We look for a crystal among 9 crystals that contain mercury whose formation energy is -0.205 eV/atom, to within 0.030 eV/atom. Candidates are calculated one by one with PBEsol in VASP.

For all candidates the mean atomic mass is already known. It is listed here.

| candidate | mean atomic mass (u) |
|---|---|
| Cd3HgSe4 (Pm) | 106.71 |
| Ca2HgC3N6 (C2/m) | 33.40 |
| HgSnPb2 (Cm) | 183.42 |
| Zn3HgTe2SeS (Cm) | 95.37 |
| HgGeH2O4 (Pmc2_1) | 42.40 |
| CdHgAsBr (R3m) | 116.96 |
| Zn3Hg3TeSe5 (P31m) | 110.03 |
| MgZn3Hg2S6 (Cm) | 67.83 |
| Hg2GePbO6 (R-3) | 77.70 |

Earlier results for crystals that contain mercury show that those with a higher mean atomic mass mostly have a higher formation energy. This guides the choice of the next candidate.

For the first candidate, Cd3HgSe4, the formation energy comes out as -0.462 eV/atom. Too low. Moving to a higher mean atomic mass, the search takes Zn3Hg3TeSe5, at 110.03 u, which returns -0.372 eV/atom. Since the value falls short of the target, CdHgAsBr was taken next because of its higher mean atomic mass of 116.96 u. The result is -0.215 eV/atom. So this is the crystal that was looked for, and no further candidates need to be checked.